**A search among crystals that contain tin for a chosen longitudinal speed of sound**

In this section I look among 11 crystals that contain tin for one whose longitudinal speed of sound is 4.6 km/s, to within 0.1 km/s. Each candidate was calculated in turn with PBEsol, using the unnamed plane-wave code.

For each candidate I already have the mean nearest-neighbour distance from previous calculations, which the following table lists.

\begin{tabular}{lr}
\hline
candidate & mean nearest-neighbour distance (Å) \\
\hline
VSnO4 (P-42\_1m) & 1.9380 \\
InNiSn (I4/mmm) & 2.6888 \\
CsRbSnCl6 (F-43m) & 2.7094 \\
MoSnO4 (I4\_1md) & 2.0177 \\
MgSnAsP (I2\_12\_12\_1) & 2.5516 \\
SiGe6Sn5 (P31m) & 2.5387 \\
Co2Sn3Pb (Fmm2) & 2.7108 \\
V12AlSn3 (Fm-3) & 2.4354 \\
Si5Ge6Sn (C2) & 2.4124 \\
CdSnAsP (R3m) & 2.5297 \\
Ni2CuSn3 (R-3c) & 2.5301 \\
\hline
\end{tabular}

In earlier results for crystals that contain tin, the mean nearest-neighbour distance and the longitudinal speed of sound have mostly moved in opposite directions, a larger mean nearest-neighbour distance going with a lower longitudinal speed of sound. I follow this trend in picking the next candidate.

For VSnO4, the first candidate, I obtain 7.7 km/s. This is too high, so I turned to a crystal with a larger mean nearest-neighbour distance: V12AlSn3, whose mean nearest-neighbour distance is 2.4354 Å. It gives 5.4 km/s. A straight line through the last two results puts the target at a mean nearest-neighbour distance of about 2.6084 Å. Of the remaining candidates, MgSnAsP comes nearest, at 2.5516 Å, and it gives 4.7 km/s. The search is over: this is the crystal that meets the target of 4.6 km/s.